We searched for the pressure that gave Au3Sn (P-6m2) a Fermi velocity of 11.447 ×10⁵ m/s, within 0.006 ×10⁵ m/s. The calculations used LDA in GPAW 26.7.0. The answer had to come from runs at 0, 2.5, 5, 7.5 and 10 GPa. Those were the only settings allowed.

The first run was at 5 GPa. It gave 11.458 ×10⁵ m/s. The value lay above the target. One run could not tell us which way to move. At 2.5 GPa, we got 11.429 ×10⁵ m/s. We stopped here. The neighbours 2.5 GPa and 5 GPa gave results on either side of the target of 11.447 ×10⁵ m/s, but both fell outside the tolerance. The closer was 5 GPa, at 11.458 ×10⁵ m/s. Interpolating linearly between them gave roughly 4.1 GPa.